### Band gap as a selection criterion for crystals that contain gallium

Among 10 crystals that contain gallium, one is sought whose band gap lies within 0.100 eV of 2.460 eV. The band gap is obtained candidate by candidate from r2SCAN calculations in VASP. The geometries were taken from an earlier relaxation with PBE.

The mean atomic mass of each candidate is already known and is listed below.

```
candidate           mean atomic mass (u)
BaSrGa8 (C2/m)                        78
SrAl3Ga (F222)                        48
Mn6GaPbC2 (P4/mmm)                    63
MgGa2O4 (spinel)                      33
YGaO3 (R-3c)                          41
YAl2GaN4 (Cmmm)                       34
La6GaAs (P4/mmm)                     122
GaAlSb2 (P3m1)                        85
Mg2ScGa3O8 (Cm)                       31
YGaN2 (Cm)                            47
```

Earlier results for crystals that contain gallium show that those with a higher mean atomic mass mostly have a smaller band gap. This guides the choice of candidate.

The search begins with GaAlSb2, which gives 0.366 eV. With the result below the target, SrAl3Ga follows, having a mean atomic mass of 48 u, which is lower. Its result is 0.000 eV. The value for SrAl3Ga departs from the target rather than approaching it, so the mean atomic mass is only a partial guide. With the result below the target, Mg2ScGa3O8 follows, having a mean atomic mass of 31 u, which is lower. Its result is 3.072 eV. From the last two results, a linear estimate suggests a mean atomic mass of about 34 u. The remaining candidate nearest to this is YAl2GaN4 (34 u), giving 2.494 eV. As the value meets the target of 2.460 eV within the tolerance, the search ends with this crystal.